Among 10 films that contain germanium, which reaches a work function of 4.262 eV to within 0.020 eV? Calculations with GPAW at the PBE level, one crystal at a time, decide it.

Each candidate's mean nearest-neighbour distance, from earlier calculations:

```
candidate	crystal structure	film	mean nearest-neighbour distance (Å)
Co2SiGe(100)	C2/m	11.6 Å	2.3244
CrGeTe2(100)	Pnnm	13.6 Å	2.8075
CoGe(100)	C2/m	17.4 Å	2.3820
NiPd2IrGe2(001)	P-4m2	19.3 Å	2.4830
LiInAgGe(110)	–	9 Å, In at the surface	2.8502
CaAl2Ge2(11-20)	P-3m1	6.3 Å	2.6445
CoPtSiGe(100)	P2_1	9.6 Å	2.3862
GePb(110)	zinc blende	13.7 Å	2.7769
MnNiGe(11-20)	P6_3/mmc	6.1 Å	2.4655
HfTiSi2Ge2(100)	C2	4.4 Å	2.5548
```

Earlier results for films that contain germanium show that those with a larger mean nearest-neighbour distance mostly have a smaller work function, which guides the choice.

For NiPd2IrGe2(001), the first candidate, the result is 4.677 eV.

Too high. Next is GePb(110), with the larger mean nearest-neighbour distance of 2.7769 Å, giving 4.274 eV.

That is within tolerance. This crystal is the one looked for, and the search ends.